Among 12 crystals that contain phosphorus, which one reaches a Young's modulus of 193.6 GPa, to within 9.0 GPa? Candidates are calculated one by one with PET-OMat-S in UPET. The mean nearest-neighbour distance of each candidate is known from earlier calculations and is listed below.

| candidate | structure | mean nearest-neighbour distance (Å) |
|---|---|---|
| Ga3Sb2P | Imm2 | 2.49 |
| TaNb3AsP3 | Cm | 2.55 |
| AlB3As2P2 | Cm | 2.07 |
| LiLaPbP2 | Pmmm | 2.73 |
| B4Sb2AsP | Pm | 2.07 |
| Al4PN3 | P-43m | 2.00 |
| Mg4PbAs2P2 | P4/mmm | 2.66 |
| Ga2In3As3P2 | Imm2 | 2.50 |
| Al3GaIn2P6 | Cm | 2.41 |
| MnPtP | half-Heusler | 2.53 |
| Mg4Cd2P2I5Cl | I4/mmm | 2.87 |
| VMoP2 | P3m1 | 2.41 |

For crystals that contain phosphorus, earlier results suggest that a larger mean nearest-neighbour distance mostly goes with a lower Young's modulus, and the choice of candidates follows this.

1. Starting with MnPtP, the Young's modulus is 57.4 GPa.
2. The result is below the target. I turn to a crystal with a smaller mean nearest-neighbour distance, AlB3As2P2 (2.07 Å), which gives 196.8 GPa.

That matches the target of 193.6 GPa, and the search stops after two runs.